### Screening of films that contain nitrogen for a target electron affinity

Sought: a crystal, out of 11 films that contain nitrogen, whose electron affinity is within 0.10 eV of 1.74 eV. Method: PBE. Program: CP2K 2026.2. One candidate per run. The crystal structures were relaxed beforehand with r2SCAN.

Earlier calculations give the following values of the band gap for the candidates.

```
candidate       crystal structure    film  band gap (eV)
LuScAlN3(010)                Imm2   4.5 Å            1.0
BaCSNCl(010)               P2_1/m   4.6 Å            4.2
Al3AsPN(11-20)               P3m1   5.5 Å            0.7
YGaIn2N4(010)                  Cm   8.9 Å            0.7
YScN2(100)                 P4/nmm  10.1 Å            0.6
Sc2GaN3(100)               Cmc2_1  16.1 Å            1.2
ScIn2N3(100)               Cmc2_1   5.3 Å            0.8
KCSN(010)                    Pbcm  16.4 Å            4.2
ScAlIn2N4(010)                 Cm   8.5 Å            1.2
YSc2In3N6(100)               C2/m   7.0 Å            1.2
MgSiN2(11-20)                R-3m   8.5 Å            2.5
```

Among films that contain nitrogen, a larger band gap mostly goes with a smaller electron affinity, according to earlier results. The choice of the next candidate follows this trend.

Run 1: LuScAlN3(010), electron affinity 2.28 eV.

The value is above the target. The next candidate, Sc2GaN3(100), has a larger band gap (1.2 eV) and gives 1.74 eV.

This crystal satisfies the tolerance for the target value 1.74 eV, which ends the search after two runs.